I want the biaxial strain in the (111) plane at which BAs (zinc blende) has a volume per atom of 13.4 Å³, to within 0.1 Å³. The runs are GFN1-xTB calculations in tblite 0.8.0. My calculations are restricted to -1.6, -0.8, 0, +0.8 and +1.6 %, so the answer has to come from those runs.

Starting point: 0 %, giving 13.1 Å³. Stretching a crystal usually gives it more volume. With the current value too low, that points me to +0.8 %, and the run there gives 13.2 Å³. A straight line through the last two runs reaches the target at about +2.40 %. The nearest available setting is +1.6 %, which gives 13.4 Å³. Close enough to 13.4 Å³. I stop the search after three runs.